### Setting the mean nearest-neighbour distance of GaAlN2 (Cm) by biaxial strain in the (100) plane

Task: find the biaxial strain in the (100) plane at which the mean nearest-neighbour distance of GaAlN2 (Cm) reaches 1.898 Å, within 0.002 Å. Calculations use CHGNet 0.3.0 in the chgnet package. Runs are possible at -3.6, -2.4, -1.2 and 0 % only.

First run, at -3.6 %: 1.886 Å. The last result was too low. The next step follows because stretching a crystal usually moves its atoms apart. It is -2.4 %, which gives 1.897 Å. The target was 1.898 Å. This result is within the tolerance, so the search stops.